**A target elastic constant C11 among crystals of three elements**

Our search covers 13 crystals of three elements. The target is an elastic constant C11 of 69.03 GPa with a tolerance of 6.00 GPa. Each step is one calculation with PBEsol in SIESTA. For every candidate, the volume per atom is already known from earlier calculations. Here they are.

```
candidate              volume per atom (Å³)
GaInP2 (P3m1)                          23.1
InB2As3 (P3m1)                         18.0
CdSnF4 (R-3m)                          14.6
KGaHg2 (F-43m)                         23.3
ZnSnTe2 (R-3m)                         27.2
HfAlAu (half-Heusler)                  20.1
InAlSb2 (P-4m2)                        32.2
Hg2TeS (P3m1)                          30.1
Cd2SeS (I-42d)                         26.1
Ge2SeS (R-3m)                          20.9
AlGa2P3 (I-4m2)                        20.5
SiSnC2 (R3m)                           13.3
Ga2GeSe (I-42d)                        24.2
```

We can make use of earlier results for crystals of three elements. In those, the volume per atom and the elastic constant C11 mostly move in opposite directions, so a larger volume per atom points to a lower elastic constant C11. First in line is GaInP2. The calculated elastic constant C11 is 122.77 GPa. Too high. To bring the value down, we move to a larger volume per atom. The next candidate is ZnSnTe2 with 27.2 Å³, and it gives 78.52 GPa. The value is above the target. We therefore choose Hg2TeS, which has a larger volume per atom of 30.1 Å³, and obtain 71.94 GPa. That is close enough to 69.03 GPa, and the search ends with this crystal.